Which share of Si replaced by Al gives Co3RuSi4 (R3) a lattice parameter a of 6.3638 Å within 0.0010 Å? Calculations with PET-OMat-S in UPET answer this. Calculations are available only at 0, 6.25, 12.5 and 25 %.

We start at 12.5 % and obtain 6.3664 Å. With the value too high and only one point so far, the next calculation is placed at 0 %, which yields 6.3778 Å.

Since the value moved away from the target, the search turns to the other side, at 25 %, which gives 6.3609 Å. Neither 12.5 % nor 25 % gives a result within the tolerance, although the target of 6.3638 Å lies between them and no setting exists in between. The best is 12.5 %, with 6.3664 Å. A straight line through both results meets the target at roughly 18.4 %.